The question is which of 8 crystals of space group R-3m has a maximum zone-centre phonon frequency without LO shift of 582.0 cm⁻¹, within 20.0 cm⁻¹. The maximum zone-centre phonon frequency without LO shift is calculated for one candidate at a time with PET-OMat-S in UPET 0.3.1.

For each candidate, the bulk modulus has already been calculated. The values are as follows.

| candidate | bulk modulus (GPa) |
|---|---|
| Pt4GeS5 | 113.69 |
| Na4PdPt | 21.00 |
| LuTlSe2 | 41.09 |
| ScTaC2 | 230.85 |
| Ag2SeS | 79.79 |
| Sc7InN8 | 192.40 |
| Ta2SiC | 197.04 |
| Co3GeSnS2 | 101.55 |

In earlier results for crystals of space group R-3m, the maximum zone-centre phonon frequencies without LO shift and bulk moduli mostly rise together: a higher bulk modulus goes with a higher maximum zone-centre phonon frequency without LO shift. The search draws on this.

The first calculation concerns ScTaC2. Its maximum zone-centre phonon frequency without LO shift comes out at 706.3 cm⁻¹. Since the value exceeds the target, the next candidate should have a lower bulk modulus. The calculation for Sc7InN8, whose bulk modulus is 192.40 GPa, gives 632.2 cm⁻¹. The result lies above the target. Moving to a lower bulk modulus, the next candidate is Pt4GeS5 (113.69 GPa), which gives 254.0 cm⁻¹. No remaining candidate has a bulk modulus in the range indicated by the search, from 113.69 GPa to 192.40 GPa, and the search is therefore closed. That range follows from the results so far together with the rule applied throughout. Of the crystals computed, Sc7InN8 came closest, with 632.2 cm⁻¹.